**Finding a crystal with a given work function among films with (010) faces that contain silver**

We search 10 films with (010) faces that contain silver for a crystal whose work function is 3.580 eV to within 0.040 eV. Each candidate is calculated separately with PBE, using the unnamed code.

The table below gives the mean nearest-neighbour distance for each candidate, taken from earlier calculations.

```json
[
  {"candidate": "Al3Cu4AgPt2(010)", "crystal structure": "Cm", "film": "4.2 Å", "mean nearest-neighbour distance (Å)": 2.50},
  {"candidate": "CsYAg8(010)", "crystal structure": "C2/m", "film": "9.4 Å", "mean nearest-neighbour distance (Å)": 2.90},
  {"candidate": "Sc2Nb2AgAu(010)", "crystal structure": "Cm", "film": "9.1 Å", "mean nearest-neighbour distance (Å)": 2.77},
  {"candidate": "Ni2AgAu(010)", "crystal structure": "C2/m", "film": "5.5 Å", "mean nearest-neighbour distance (Å)": 2.52},
  {"candidate": "CoAgSn2(010)", "crystal structure": "Pmn2_1", "film": "6.9 Å", "mean nearest-neighbour distance (Å)": 2.66},
  {"candidate": "Al3Ag(010)", "crystal structure": "P2/c", "film": "11.5 Å", "mean nearest-neighbour distance (Å)": 2.80},
  {"candidate": "In3Ag2Au3Pd4(010)", "crystal structure": "Imm2", "film": "12.6 Å", "mean nearest-neighbour distance (Å)": 2.84},
  {"candidate": "Al6CoAg(010)", "crystal structure": "–", "film": "12 Å, Co at the surface", "mean nearest-neighbour distance (Å)": 2.60},
  {"candidate": "Al6CuAg(010)", "crystal structure": "–", "film": "12 Å, Cu at the surface", "mean nearest-neighbour distance (Å)": 2.65},
  {"candidate": "Al6NiAg(010)", "crystal structure": "–", "film": "12 Å, Ni at the surface", "mean nearest-neighbour distance (Å)": 2.60}
]
```

For films with (010) faces that contain silver, earlier results suggest that the work function is mostly smaller where the mean nearest-neighbour distance is larger. We use this as a guide.

1. The first candidate is CoAgSn2(010), and its work function comes out as 4.401 eV.
2. The result is too high. Going to a larger mean nearest-neighbour distance leads us to CsYAg8(010) (mean nearest-neighbour distance 2.90 Å), with a result of 3.585 eV.

The target is met by CsYAg8(010), at 3.585 eV.